At what pressure does ZrTaPb2O6 (P4/mmm) reach a lattice parameter a of 5.778 Å, within 0.006 Å? To find out, I run calculations with r2SCAN in VASP 6.6.1. The calculations can be set up at 0, 4, 8 and 12 GPa, and at no other settings.

The run at 0 GPa comes out at 5.821 Å. So far the result is too high. It is known that pressure usually shortens the lattice parameters. That points to 8 GPa as the next setting, and it gives 5.744 Å. From the last two runs, a linear estimate gives 4.5 GPa. The closest setting available is 4 GPa, and it gives 5.781 Å. With this result inside the tolerance, the search is complete after three runs.